This entry looks for the biaxial strain in the (001) plane at which VFeP2S6 (C2) has a maximum atomic spin moment of 3.017 μB, within 0.004 μB. The runs use rVV10 in VASP. The choice of setting is limited to -1, 0, +1 and +2 %.

Starting at +1 % gives a value of 3.046 μB.
The value is above the target. A second run at +2 % is needed to find the direction. It gives 3.071 μB.
By a straight line through the last two results, the target lies at about -0.2 %. 0 % is the nearest setting that can be used. It gives 3.019 μB.
This is within the tolerance of the target. The search ends.